Search over biaxial strain in the (110) plane for the wanted in-plane stress of InP (zinc blende)

This part of the work searches over biaxial strain in the (110) plane for InP (zinc blende) until its in-plane stress matches -1.197 GPa to within 0.200 GPa, using Vashishta calculations in LAMMPS. Runs are only possible at -2, -1, +1 and +2 %.

First up is the run at +2 %, which gives 2.411 GPa. Our current value is too high, and more stretching needs more tensile stress. That tells us which side to search, so the next setting was -1 %, giving -1.239 GPa.

That result falls inside the tolerance, which completes the search. By interpolation between the runs, exactly -1.197 GPa lies at about -0.97 %.